This entry searches 11 crystals with the rutile structure for a mean nearest-neighbour distance of 1.7799 Å, allowing a deviation of 0.0100 Å. Each candidate is calculated separately with SevenNet-0 in SevenNet.

The candidates, together with their known mean atomic mass, are as follows:

| candidate | mean atomic mass (u) |
|---|---|
| MnO2 | 29 |
| PbCl2 | 93 |
| SnO2 | 50 |
| SiO2 | 20 |
| PbO2 | 80 |
| ZrO2 | 41 |
| TeO2 | 53 |
| ZnF2 | 34 |
| GeO2 | 35 |
| CaH2 | 14 |
| Ti2N | 37 |

Within crystals with the rutile structure, earlier calculations show that a larger mean nearest-neighbour distance mostly accompanies a higher mean atomic mass. Candidates are chosen with this in mind.

The first calculation concerns TeO2, and the result is 2.1851 Å. As the result exceeds the target, the next candidate should have a lower mean atomic mass. SiO2, with 20 u, gives 1.7754 Å. This crystal is the one sought, and the search concludes after two runs.